To determine which of 8 films with (001) faces that contain germanium has a net spin moment per atom of 0.70 μB (tolerance 0.02 μB), successive PBEsol calculations were performed in VASP 6.6.1, one candidate at a time.

Values of mean nearest-neighbour distance for each candidate, taken from earlier calculations, are listed below.

| candidate | crystal structure | film | mean nearest-neighbour distance (Å) |
|---|---|---|---|
| MgMn2CdGe2(001) | – | 13 Å, Cd at the surface | 2.562 |
| MgMn2GaGe2(001) | – | 13 Å, Ga at the surface | 2.571 |
| CrGeTe2(001) | Pnnm | 6.1 Å | 2.783 |
| CrGe(001) | P2_13 | 4.7 Å | 2.262 |
| MgMnGe(001) | P4/nmm | 19.3 Å | 2.556 |
| MgMn2AlGe2(001) | – | 13 Å, Al at the surface | 2.564 |
| MnAlGe(001) | P4/nmm | 17.5 Å | 2.539 |
| CoRuSiGe(001) | P2_1 | 9.4 Å | 2.339 |

Earlier data for films with (001) faces that contain germanium suggest that the mean nearest-neighbour distance and the net spin moment per atom vary together: where the mean nearest-neighbour distance is larger, the net spin moment per atom is mostly larger as well. The choice of candidates followed this pattern.

1. For the first candidate, MgMn2CdGe2(001), the calculation gave 0.66 μB.
2. Since the value was too low, MgMn2GaGe2(001) was calculated next, its mean nearest-neighbour distance of 2.571 Å being larger. The result was 0.73 μB.
3. To lower the value, a candidate with a smaller mean nearest-neighbour distance was selected. MgMn2AlGe2(001), with 2.564 Å, gave 0.70 μB.

This crystal thus satisfies the target of 0.70 μB and concludes the search.